# Choosing the biaxial strain in the (100) plane for a wanted density of SrRuO3 (Pnma)

Target: a density of 6.479 g/cm³ for SrRuO3 (Pnma), within 0.010 g/cm³. The biaxial strain in the (100) plane is varied in r2SCAN runs with VASP. Runs are possible only at -2.4, -1.2, 0, +1.2 and +2.4 %.

At 0 %, the first run gives 6.508 g/cm³. Because stretching a crystal usually lowers its density, a value that is too high points to +2.4 % as the next setting. It gives 6.365 g/cm³. The target lies between the results at 0 % and +2.4 %, so the next run is at +1.2 %, between them: 6.439 g/cm³. The results for 0 % and +1.2 % lie on either side of the target 6.479 g/cm³, but neither is within tolerance. The closest is 0 % at 6.508 g/cm³. A straight line between the two results reaches the target at about +0.5 %.